### Share of Hf replaced by Zr required for a target lattice parameter b in HfO2 (P2_1/c)

The target is a lattice parameter b of 5.2718 Å for HfO2 (P2_1/c), within 0.0040 Å, and the setting to be found is the share of Hf replaced by Zr. All runs use SevenNet-0 in SevenNet 0.13.0. Calculations can be run only at the following settings: 0, 25, 50, 75 and 100 %.

Starting at 50 %, the calculation gives 5.2507 Å. The value is too low, and a single run does not indicate the direction. A second run at 75 % therefore follows, and it gives 5.2707 Å. With this result inside the tolerance, the search for 5.2718 Å is complete after two runs.